Calculations with PBEsol in the unnamed code, made for one candidate at a time, are to find which of 12 films with (100) faces that contain germanium has a work function of 4.788 eV, within 0.050 eV. The mean nearest-neighbour distance of every candidate is known from previous calculations and is collected in the following table.

```
candidate       crystal structure                     film  mean nearest-neighbour distance (Å)
Ti2Si3Ge(100)                  C2                    6.3 Å                                 2.54
Ru2SiGe(100)                 P2_1                    4.8 Å                                 2.41
NiGe(100)                    Pnma                   10.6 Å                                 2.34
Si2GeSnC2(100)               Imm2                    7.8 Å                                 2.01
ThMn2Ge2(100)              I4/mmm                    6.0 Å                                 2.50
Sc5GeTe4(100)                I4/m                    9.1 Å                                 2.73
Ge2Sn3Sb5(100)                  –  15 Å, Ge at the surface                                 2.92
TiSiGe(100)                  C2/c                    4.2 Å                                 2.46
BaMgAgGe2(100)              I-4m2                    9.0 Å                                 2.75
Ge2SnPb2C(100)              I-4m2                    8.3 Å                                 2.48
Co3PdGe4(100)                   –  11 Å, Pd at the surface                                 2.36
CoNiSiGe(100)                P2_1                   13.5 Å                                 2.29
```

For films with (100) faces that contain germanium, previous results indicate that the work function is mostly smaller where the mean nearest-neighbour distance is larger. The search uses this to select candidates. The first candidate is TiSiGe(100), whose work function comes out as 4.381 eV. The result is too low. The next candidate therefore has a smaller mean nearest-neighbour distance: CoNiSiGe(100), at 2.29 Å, which gives 4.808 eV. With this result the search is complete after two runs, and this crystal is the one sought.